Goal of this search: a density of 4.17 g/cm³ for ZnS (zinc blende), with a tolerance of 0.01 g/cm³. The setting varied is biaxial strain in the (111) plane. Calculations use r2SCAN in VASP 6.6.1. We may pick from -0.5, 0, +0.5 and +1 %. No other setting can be run.

We start at 0 %. The result is 4.14 g/cm³. We know that stretching a crystal usually lowers its density. The current value is too low. This points to -0.5 % as the next setting. The result is 4.17 g/cm³. The result matches 4.17 g/cm³ within the tolerance. We stop here.